The target is a strain normal to the plane of -2.11 % for TiO2 (P3_221), within 0.20 %. We calculate with PBE in VASP 6.6.1 to locate the biaxial strain in the (0001) plane that gives it. Runs are available at -1.6, -0.8, +0.8 and +1.6 % and at no other setting.

At -1.6 %, the first calculation yields 2.08 %. The value so far is too high. Since a crystal that is stretched in a plane usually gets thinner across it, the search moves to -0.8 %, which gives 1.05 %. From the last two runs, a linear estimate puts the target at about +1.65 %. The run at +1.6 %, the nearest available setting, returns -2.12 %. This is within the tolerance, so the search ends.